Finding the right pressure for the volume per atom of Mg2C3 (Pnnm)

At what pressure does the volume per atom of Mg2C3 (Pnnm) reach 11.3 Å³, within 0.1 Å³? Calculations with r2SCAN in VASP 6.6.1 answer the question. Runs were possible at a fixed set of values, namely 0, 3, 6 and 12 GPa.

A first run at 0 GPa returns 12.5 Å³. The result is too high. Basic physics says that pressure lowers the volume per atom. This makes 3 GPa the sensible next setting. It returns 12.1 Å³. The step helped, but it fell short. We go further, to 6 GPa. There the value is 11.8 Å³. A straight line through the last two runs reaches the target at about 11.0 GPa. The nearest available setting is 12 GPa, which gives 11.3 Å³. This meets the target closely enough, and the search ends.

The table below lists every run described above, in the order in which it was made.

| pressure (GPa) | volume per atom (Å³) |
|---|---|
| 0 | 12.5 |
| 3 | 12.1 |
| 6 | 11.8 |
| 12 | 11.3 |